Finding a target volume per atom among crystals that contain silicon

The question was which of 11 crystals that contain silicon had a volume per atom of 11.26 Å³, within 0.40 Å³. We calculated the volume per atom one candidate at a time, with TM in VASP 6.6.1.

The mean atomic mass was already known for every candidate. It is listed below.

| candidate | structure | mean atomic mass (u) |
|---|---|---|
| ZrCo2Si2 | I4/mmm | 53.1 |
| SiGe3 | P3m1 | 61.5 |
| SiSnPb2Sb4 | I-4 | 131.0 |
| TiTaSi | P4/nmm | 85.6 |
| TiTaSi4 | Amm2 | 56.9 |
| LuSiO | R-3m | 73.0 |
| TiPdSi | Pnma | 60.8 |
| TaVSi | P4/nmm | 86.7 |
| WMoSi4 | P4/nmm | 65.4 |
| La2MgSiO6 | R-3 | 42.6 |
| ZrSi3O8 | Cmmm | 25.3 |

We relied on a trend seen in crystals that contain silicon. Where the mean atomic mass was higher, the volume per atom was mostly larger too. The next candidate was picked on that basis. A first calculation on LuSiO gave a volume per atom of 16.07 Å³. Too high. The next candidate needed a lower mean atomic mass. La2MgSiO6 had 42.6 u and gave 11.02 Å³. That was within the tolerance, so this crystal was the one sought. No more crystals were tried.